PET-OMAD-S calculations in UPET 0.3.1, one candidate at a time, seek a volume per atom of 28.17 Å³ (within 0.60 Å³) among 8 crystals of space group P4/mmm. The mean atomic mass of each candidate is already known:

```
candidate  mean atomic mass (u)
Sn4Se3S                      93
Sc6SnB2Sb                    53
HgPbTeSe                    154
LaSnPb2                     168
TiAlRu2                      69
Ti2Ru3Mo                     82
MoTeO6                       40
SrCa2BiN                     78
```

In earlier results for crystals of space group P4/mmm, the volume per atom is mostly larger where the mean atomic mass is higher. Candidates are chosen accordingly.

Starting with Sn4Se3S gives 25.66 Å³. Too low, hence a higher mean atomic mass. HgPbTeSe, at 154 u, gives 28.27 Å³. With the result inside the tolerance of the target, this crystal is the one sought. The search took two runs.